Screening films with (11-20) faces for a target ionisation energy

The aim was to identify, among 10 films with (11-20) faces, a crystal whose ionisation energy is 5.264 eV to within 0.060 eV, with each candidate calculated in turn by MS2 in GPAW. All calculations were carried out on structures that had been relaxed beforehand using PBEsol.

For each candidate, the table below gives the band gap obtained in earlier calculations.

| candidate | crystal structure | film | band gap (eV) |
|---|---|---|---|
| CdZnS2(11-20) | P3m1 | 7.9 Å | 2.535 |
| Ga3As2N(11-20) | P3m1 | 5.6 Å | 0.781 |
| GaAlAs2(11-20) | R3m | 4.0 Å | 1.938 |
| Li2BrCl(11-20) | P3m1 | 16.0 Å | 5.978 |
| TlBiTe2(11-20) | R-3m | 9.0 Å | 0.633 |
| AlGaInAs3(11-20) | P3m1 | 8.2 Å | 1.257 |
| InCuSeS(11-20) | P3m1 | 4.0 Å | 1.175 |
| Si3Ge(11-20) | R3m | 5.8 Å, H-capped | 1.948 |
| SiGe(11-20) | R-3m | 7.9 Å, H-capped | 1.578 |
| Ga2PN(11-20) | R3m | 5.3 Å | 0.946 |

Since earlier results for films with (11-20) faces show that a larger band gap mostly goes with a higher ionisation energy, the candidates are chosen with this in mind.

A first calculation for Ga2PN(11-20) gives 5.376 eV. The value lies above the target, and the next candidate, Ga3As2N(11-20), has a smaller band gap of 0.781 eV. It yields 5.224 eV. With this result, the search has found the crystal it was looking for, after two runs.